### Finding the share of Si replaced by Sn that gives TiSi3O8 (P3m1) the wanted lattice parameter c

At which share of Si replaced by Sn does the lattice parameter c of TiSi3O8 (P3m1) reach 10.08 Å, within 0.05 Å? I ran r2SCAN calculations in VASP to find out. The settings we could run are 0, 33.3, 66.7 and 100 %. Nothing in between was computed.

Starting at 33.3 % gives 9.23 Å. The value is below the target, but one run says nothing about the slope. A second run at 66.7 % gives 9.77 Å. The last two runs, joined by a straight line, hit the target at roughly 86 %. 100 % is the nearest setting I can use, and it gives 10.06 Å. That is within the tolerance, so the search stops here.